**Locating a desired surface energy among films with (11-20) faces**

The aim was to identify which of 14 films with (11-20) faces had a surface energy of 0.68 J/m² within 0.05 J/m². Candidates were calculated one after the other with PET-MAD-S 1.6 in UPET.

Values of the mean nearest-neighbour distance from earlier calculations were available for all candidates and are given below.

| candidate | crystal structure | film | mean nearest-neighbour distance (Å) |
|---|---|---|---|
| SnPb2Se2S(11-20) | P3m1 | 8.6 Å | 2.743 |
| CdPbTeSe(11-20) | R3m | 8.7 Å | 2.692 |
| ZnAl4Pd(11-20) | R-3m | 6.2 Å | 2.516 |
| K4PdPt(11-20) | R-3m | 8.0 Å | 3.203 |
| GaInSb2(11-20) | R3m | 11.4 Å | 2.690 |
| CsMgCl3(11-20) | P6_3/mmc | 11.2 Å | 2.675 |
| GaIn2SbP2(11-20) | P3m1 | 8.5 Å | 2.506 |
| AlIn3P4(11-20) | P3m1 | 10.2 Å | 2.457 |
| BaSrI2F2(11-20) | R-3m | 8.5 Å | 2.854 |
| ZnHgS2(11-20) | P3m1 | 7.9 Å | 2.338 |
| ZnCuS2(11-20) | P3m1 | 7.5 Å | 2.217 |
| MoSi3C4(11-20) | P3m1 | 7.7 Å | 1.848 |
| WMoN2(11-20) | P3m1 | 7.3 Å | 1.972 |
| Ca2P(11-20) | R-3m | 6.2 Å | 2.725 |

Among films with (11-20) faces, a larger mean nearest-neighbour distance had mostly gone with a lower surface energy in earlier results, and this was used to select the next candidate.

The first candidate was CsMgCl3(11-20), with a calculated surface energy of 0.21 J/m². This result was too low, so a crystal with a smaller mean nearest-neighbour distance was taken next: AlIn3P4(11-20), with 2.457 Å, gave 0.67 J/m². The result met the target of 0.68 J/m² within the tolerance, and this crystal was taken as the one sought.